This entry records the search for a crystal, among 10 crystals that contain sulfur, with a Debye temperature of 524 K, within 9 K. The Debye temperature is calculated with r2SCAN in GPAW, one candidate at a time.

The volume per atom of each candidate is known from earlier calculations and is listed below.

| candidate | structure | volume per atom (Å³) |
|---|---|---|
| TlAgS2 | I-42d | 25.71 |
| MnS | rock salt | 17.84 |
| PtS | rock salt | 15.85 |
| ZnBeGaCuS4 | I-4 | 17.77 |
| CsLiS | P6_3/mmc | 27.94 |
| ZnAlCdAgS4 | I-4 | 21.72 |
| Mg4Se3S | P-43m | 25.36 |
| NbS | I4_1md | 15.59 |
| Li2ZnSiS4 | I-4 | 19.44 |
| InAgS2 | I-42d | 24.62 |

The search is guided by earlier results for crystals that contain sulfur: in these, a larger volume per atom is mostly accompanied by a lower Debye temperature. Calculated first, TlAgS2 gives a Debye temperature of 164 K. With the value too low, PtS is chosen next for its smaller volume per atom of 15.85 Å³. The calculation returns 241 K. Too low. The search turns to NbS, whose volume per atom of 15.59 Å³ is smaller, and finds 519 K. This crystal therefore meets the target of 524 K within the tolerance and is the one sought.